The question is at which biaxial strain in the (110) plane the strain normal to the plane of SrTiO3 (P4/mbm) reaches −0.83 %, within 0.09 %. We answer it with PET-OMAD-S+D3(BJ) calculations in UPET. Any run has to use one of -1.6, -0.8, +0.8 and +1.6 %. Settings in between are not available.

The first run, at −1.6 %, gives 0.95 %. We are too high at the moment. We know that a crystal that is stretched in a plane usually gets thinner across it. That points to −0.8 %, which gives 0.45 %.

From the last two runs, a straight line gives about +1.25 %. Closest available is +1.6 %, which gives −0.86 %. That is within the tolerance, so the search stops here.